**Screening crystals that contain aluminium for a target band gap**

Target: a band gap of 0.77 eV, within 0.09 eV, among 11 crystals that contain aluminium. Candidates are calculated sequentially with PBE+D3 in GPAW. The candidates and their volume per atom, as found in earlier calculations, are as follows.

\begin{tabular}{lrr}
\hline
candidate & structure & volume per atom (Å³) \\
\hline
Ga3AlN4 & P-43m & 11.61 \\
AlP & zinc blende & 20.60 \\
AlIn3Sb4 & P3m1 & 33.80 \\
AlGaInP3 & P3m1 & 22.36 \\
AlGaIn2As4 & Pmm2 & 25.87 \\
AlGaInAs3 & P3m1 & 25.08 \\
Al2InAs3 & P3m1 & 24.91 \\
K2NaAlF6 & Fm-3m & 13.91 \\
AlGaInSb3 & P3m1 & 31.30 \\
AlIn3N4 & P-43m & 14.23 \\
AlGa2InP4 & P-4m2 & 21.98 \\
\hline
\end{tabular}

The search draws on a trend seen in earlier results for crystals that contain aluminium, where a larger volume per atom mostly comes with a smaller band gap.

For the first candidate, AlGaInAs3, the result is 0.00 eV. The last result is short of the target, so the search moves to AlGaInP3, which has a smaller volume per atom (22.36 Å³). It returns 0.81 eV. This is the crystal the search was looking for, so it ends here.